## Data for YMg (CsCl type): mean nearest-neighbour distance against strain along [110] under uniaxial stress

Sought: the strain along [110] under uniaxial stress that gives YMg (CsCl type) a mean nearest-neighbour distance of 3.2806 Å, within 0.0009 Å. All runs were made with CHGNet 0.3.0 in the chgnet package. No settings other than 0, +0.8, +1.6 and +2.4 % were considered in the calculations.

The first run, at 0 %, gives 3.2934 Å. A value that was too high was obtained in the first run, which used one of the two extreme settings. The remaining candidates all lay on one side, and +1.6 % was taken next. The result was 3.2833 Å. The target is estimated at about +2.03 % by a straight line through the two latest runs. The nearest setting that can be used is +2.4 %, and it gives 3.2786 Å. Although 3.2806 Å is bracketed by the results for +1.6 % and +2.4 %, which are neighbouring settings, neither result is close enough to it. No finer setting is available. The best result is 3.2786 Å, for +2.4 %, and linear interpolation puts the target at about +2.06 %.